# Comparing crystals that contain niobium against a target maximum zone-centre phonon frequency without LO shift

This brief searches 12 crystals that contain niobium for one whose maximum zone-centre phonon frequency without LO shift is 703 cm⁻¹, to within 20 cm⁻¹. Each candidate is calculated in turn with MACE-MPA-0, using MACE 0.3.16. The candidates and their known values of the mean atomic mass are given below.

```json
[
  {"candidate": "Nb3Pd4WSi4 (Pm)", "mean atomic mass (u)": 83.38},
  {"candidate": "NbWMo2 (P4/mmm)", "mean atomic mass (u)": 117.16},
  {"candidate": "NbVO4 (Pmma)", "mean atomic mass (u)": 34.64},
  {"candidate": "NbNi2Si2 (I4/mmm)", "mean atomic mass (u)": 53.29},
  {"candidate": "Nb2Si3C5 (P3m1)", "mean atomic mass (u)": 33.01},
  {"candidate": "HfNb4N5 (I4/mmm)", "mean atomic mass (u)": 62.01},
  {"candidate": "Ba2ScNbO6 (P4/mmm)", "mean atomic mass (u)": 50.85},
  {"candidate": "Hf5NbN6 (P-3m1)", "mean atomic mass (u)": 89.12},
  {"candidate": "TaNb3SiC3 (P3m1)", "mean atomic mass (u)": 65.47},
  {"candidate": "K2NbRuO6 (Fm-3m)", "mean atomic mass (u)": 36.82},
  {"candidate": "Ba3Nb2PbO9 (P6_3/mmc)", "mean atomic mass (u)": 63.27},
  {"candidate": "ScNbGa2Sb2 (Amm2)", "mean atomic mass (u)": 86.80}
]
```

For crystals that contain niobium, earlier results suggest that the mean atomic mass and the maximum zone-centre phonon frequency without LO shift tend to move in opposite directions. Candidates with a higher mean atomic mass are therefore expected to have a lower maximum zone-centre phonon frequency without LO shift. Calculating ScNbGa2Sb2 first gives a maximum zone-centre phonon frequency without LO shift of 205 cm⁻¹. Since the value is too low, we turn to Nb2Si3C5, with a lower mean atomic mass of 33.01 u. The result is 782 cm⁻¹. A linear estimate from the last two results places the target near a mean atomic mass of 40.37 u. The closest remaining candidate is K2NbRuO6 (36.82 u), which yields 788 cm⁻¹. Against expectation, K2NbRuO6 gives a value further from the target, so the mean atomic mass is only part of the picture. The search continues. To bring the value down, the search moves to a higher mean atomic mass. With 50.85 u, Ba2ScNbO6 is chosen, and it gives 717 cm⁻¹. With this result, the search has found its crystal after four runs.